### The Fermi velocity across crystals of the Cu3Au type and the search for a match

We searched 9 crystals of the Cu3Au type for a Fermi velocity of 7.636 ×10⁵ m/s (within 0.200 ×10⁵ m/s). The Fermi velocity of each candidate was computed in turn with LDA (VWN) in FLEUR. The crystal structures had been relaxed with r2SCAN before these calculations.

For guidance we list the known mean atomic mass of each candidate:

| candidate | mean atomic mass (u) |
|---|---|
| V3Ag | 65.17 |
| Cu3Pd | 74.26 |
| TaPt3 | 191.55 |
| YAl3 | 42.46 |
| Mg3Sn | 47.91 |
| YTl3 | 175.51 |
| TaRu3 | 121.04 |
| Pt3Ru | 171.58 |
| Al3Rh | 45.96 |

We are guided by earlier results for crystals of the Cu3Au type, in which a higher mean atomic mass mostly came with a lower Fermi velocity.

For V3Ag, the first candidate, we obtain 2.379 ×10⁵ m/s. Since the value is too low, the next candidate should have a lower mean atomic mass. We chose YAl3, with 42.46 u, and found 7.585 ×10⁵ m/s. The result falls within the tolerance, so this is the crystal the search was after.